The goal is a crystal with a density of 7.142 g/cm³. A deviation of up to 0.090 g/cm³ is accepted. There are 11 crystals of space group F-43m that contain tellurium to choose from. We calculate them one by one with PBE in VASP. Each candidate is listed below with its known mean atomic mass.

```
candidate  mean atomic mass (u)
BeCdTe4                  105.30
Na5CuTe4                  68.89
ZrSnTe4                  120.06
MgZn4Te                   68.90
Zr2NbTe4                 112.25
RhRu4Te                  105.80
ScSbTe4                  112.85
SnTe5                    126.12
TiSiTe4                   97.73
ZnBe4Te                   38.17
PdTe5                    124.07
```

Earlier results for crystals of space group F-43m that contain tellurium show that those with a higher mean atomic mass mostly have a higher density. This guides the choice of candidate. MgZn4Te is calculated first. It gives 6.025 g/cm³. This lies below the target. We therefore try TiSiTe4, whose mean atomic mass is higher, at 97.73 u. Its result is 5.767 g/cm³. TiSiTe4 does not follow the rule of thumb. Its result is further from the target. Other factors besides the mean atomic mass must matter. We go on. Since the result is too low, ZrSnTe4 comes next. Its mean atomic mass of 120.06 u is higher. The calculation gives 6.905 g/cm³. From the last two results, a linear estimate gives a mean atomic mass of about 124.71 u. Among the remaining crystals, PdTe5 is nearest, at 124.07 u. The calculation gives 7.139 g/cm³. This is the crystal that was sought.